### How to set the pressure so that AlIn2N3 (Cmc2_1) reaches a chosen lattice parameter a

At what pressure does AlIn2N3 (Cmc2_1) reach a lattice parameter a of 3.297 Å, to within 0.006 Å? Calculations with PBEsol+D3(BJ) in SIESTA 5.4.2 can settle this. You can't pick an arbitrary value here. Runs are possible only at 0, 5, 10 and 20 GPa.

I started at 0 GPa, which gives 3.365 Å. The value so far is too high. Since pressure usually shortens the lattice parameters, the next setting to try is 10 GPa, and that gives 3.297 Å. That meets the target within the tolerance, and the search ends here.